Using HSE06@PBE in GPAW 26.7.0, I vary the strain along [010] under uniaxial stress until the band gap of Al3InN4 (Cm) is 3.465 eV to within 0.006 eV. The structures are not relaxed at this level. I took them from an r2SCAN relaxation done beforehand. My runs have to be done at one of -1.5, -0.75, 0, +0.75 and +1.5 %.

I started at 0 % and got 3.495 eV. That is too high, and one run does not tell me which way to go, so I made a second run at +1.5 %. It gives 3.547 eV. A straight line through the last two runs reaches the target at about −0.87 %. The nearest setting available is −0.75 %, which gives 3.465 eV. This is within tolerance, so the search ends after three runs.